Goal of this workflow: among 14 crystals that contain selenium, find one whose band gap is within 0.100 eV of 3.525 eV. The candidates are calculated one at a time in GPAW 26.7.0 at the TASK level. The structures used here were relaxed beforehand with r2SCAN.

For every candidate the mean atomic mass is known in advance, as shown here.

```
candidate    structure  mean atomic mass (u)
Ge8Te3Se2S3       C2/m                 76.12
Zn3CdSe4          Pmm2                 78.05
GaSe            I4/mcm                 74.35
InAgSe2          I-42d                 95.16
CaMgSe2           C2/m                 55.58
BeCdSe2          P-4m2                 69.84
Sc2GeTe2Se2      I-4m2                 82.24
Ga2Se3              Cc                 75.27
LiGaSe2          I-42d                 58.65
AlCuSe2          I-42d                 62.12
ZnBeSe2          P-4m2                 58.08
TlBiSe2           R-3m                142.83
Zn2BeSe2S         Imm2                 54.96
Zn4Te3Se         P-4m2                 90.41
```

Among crystals that contain selenium, a higher mean atomic mass has mostly gone with a smaller band gap in earlier results, and the search uses this to choose candidates. We start with AlCuSe2, which gives 2.283 eV. That is too low, so we move to a crystal with a lower mean atomic mass: CaMgSe2, at 55.58 u. It gives 4.264 eV. A straight line through the last two results puts the target at a mean atomic mass of about 58.02 u. Of the candidates left, ZnBeSe2 comes nearest with 58.08 u, and it gives 4.022 eV. That is too high, so we move to a crystal with a higher mean atomic mass: LiGaSe2, at 58.65 u. It gives 3.642 eV. This is where the search stops. Judging by the results and the guiding rule, a matching crystal would have a mean atomic mass somewhere between 58.65 u and 62.12 u. Among the candidates not yet tried, none lies there. The closest result so far is 3.642 eV, for LiGaSe2.